### Choice of share of Ga replaced by In for a target lattice parameter c of Ga2S3 (Cc)

The aim is to find the share of Ga replaced by In at which the lattice parameter c of Ga2S3 (Cc) reaches 7.03 Å, within 0.02 Å. Calculations with PET-OMat-S+D3(BJ) in UPET are used. The available settings are limited to 0, 25, 50 and 75 %.

The run at 75 % comes first and gives 7.38 Å.

With the value of the first run too high at the extreme setting, the search can proceed in one direction only. It continues with 50 %, giving 7.24 Å.

The step was too small. Going further, to 25 %, gives 7.13 Å.

The last two runs, joined by a straight line, point to about 2 %. The nearest setting, 0 %, gives 7.02 Å.

This is within tolerance of the target, 7.03 Å, and the search ends after four runs.